I am searching for the biaxial strain in the (001) plane that brings the density of Cr3WO8 (Pm) to 5.689 g/cm³, within 0.007 g/cm³. Each run is a MACE-MPA-0 calculation in MACE. My runs have to be done at one of -1.5, -1, -0.5 and 0 %.

Run 1 at -0.5 %: 5.674 g/cm³.

Result is too low. From physics, stretching a crystal usually lowers its density. Next I ran -1 %, and it gave 5.708 g/cm³. The search ends here. 5.689 g/cm³ lies between what -1 % and -0.5 % give, and there is nothing available between them. Both results are outside tolerance. Closest: -0.5 %, 5.674 g/cm³. Linear estimate for the target: about -0.72 %.